# Searching crystals of space group I4_1/a for a given longitudinal speed of sound

The question addressed here is which of 11 crystals of space group I4_1/a reaches a longitudinal speed of sound of 3.9 km/s, allowing a deviation of 0.1 km/s. Candidates were calculated singly with PBEsol in VASP.

Each candidate is listed below together with its known mean atomic mass.

```
candidate,mean atomic mass (u)
CaMoSe4,75.32
ZrGeO4,37.98
CaMoS4,44.04
NaIO4,35.65
WPbO4,75.84
CaMoO4,33.34
BiVO4,53.99
BaWO4,64.19
BiAsO4,57.98
BiPO4,50.66
MoPbO4,61.19
```

In earlier results for crystals of space group I4_1/a, crystals with a higher mean atomic mass have mostly shown a lower longitudinal speed of sound. This observation is used to choose among the candidates.

1. A first calculation on CaMoSe4 yields 3.2 km/s.
2. The next candidate is BaWO4, selected for its lower mean atomic mass of 64.19 u, since the previous value was too low. Its result is 3.9 km/s.

The result falls within the tolerance, so this crystal is the one that was looked for, and the search ends after two runs.